Our aim is a mean nearest-neighbour distance of 2.1943 Å for TiTa4WC6 (C2/m), within 0.0020 Å, by choosing the biaxial strain in the (100) plane. We find the right setting through PET-MAD-S 1.6 calculations done with UPET 0.3.1. Calculations can be run only at the settings -2.4, -1.2, 0, +1.2 and +2.4 %.

Our starting point is +1.2 %. There the result is 2.2057 Å. We know that stretching a crystal usually moves its atoms apart. With the current value too high, this points to −1.2 % as the next setting, and the run there gives 2.1860 Å.

A straight line through the last two runs reaches the target at about −0.2 %. The nearest setting available is 0 %, which gives 2.1957 Å. Since this falls within the tolerance, the search ends after three runs.